We run VASP with PBEsol at several values of the biaxial strain in the (0001) plane until the density of ZrV5CN5 (P3m1) lies within 0.010 g/cm³ of 6.506 g/cm³. The setup permits runs at -1, 0, +1 and +2 %. No intermediate or further settings enter the calculation.

At 0 %, the first calculation yields 6.598 g/cm³. So far the value is too high. We know that stretching a crystal usually lowers its density. The next run therefore uses +2 % and returns 6.405 g/cm³. Drawing a straight line through the last two results, we expect the target at about +1.0 %. The run at +1 %, the nearest setting, yields 6.500 g/cm³. The result meets the target of 6.506 g/cm³ within the tolerance, so the search stops here.